This search looks for a crystal with a formation energy of -2.791 eV/atom, within 0.100 eV/atom, among 10 crystals of space group C2. Each candidate in turn gets an LDA calculation in Quantum ESPRESSO 7.5.

Earlier calculations provide the following values of the mean nearest-neighbour distance for the candidates.

| candidate | mean nearest-neighbour distance (Å) |
|---|---|
| Si3SnO8 | 1.6411 |
| Mg2Ge2SbAs2P | 2.4257 |
| W2MoSiGe5 | 2.5891 |
| HfTiSi3Ge | 2.5768 |
| TiSi3O8 | 1.6251 |
| Si3GeO8 | 1.6229 |
| V2ZnCdO7 | 1.7732 |
| W2MoSi3Ge3 | 2.5803 |
| TeSe | 2.6825 |
| Cu2BrN | 2.0389 |

Earlier results for crystals of space group C2 show that those with a larger mean nearest-neighbour distance mostly have a higher formation energy. This guides the choice of the next candidate.

We start with V2ZnCdO7, which gives -2.237 eV/atom.

To bring the result down toward the target, we choose a smaller mean nearest-neighbour distance: TiSi3O8 with 1.6251 Å, giving -3.146 eV/atom.

Joining the last two results by a straight line gives a mean nearest-neighbour distance of roughly 1.6829 Å. We take Si3SnO8 (1.6411 Å), the nearest candidate left, and obtain -2.731 eV/atom.

The search therefore ends with this crystal as the one sought.